I want to know at which biaxial strain in the (001) plane the minimum optical phonon frequency of LaPd3 (Cu3Au type) comes to 94.4 cm⁻¹, within 0.5 cm⁻¹. To find out, I run PBEsol calculations in Quantum ESPRESSO 7.5. The settings at which I am able to carry out runs are -3.6, -2.4, -1.2 and 0 %.

My first run is at 0 %. The result is 103.4 cm⁻¹. At the extreme setting I started from, the result was too high. With just one direction left open, −2.4 % is next, and it gives 98.0 cm⁻¹. A straight line through the last two runs reaches the target at about −4.0 %. The nearest setting available is −3.6 %, which gives 94.4 cm⁻¹. The result is close enough to the target, so I end the search after three runs.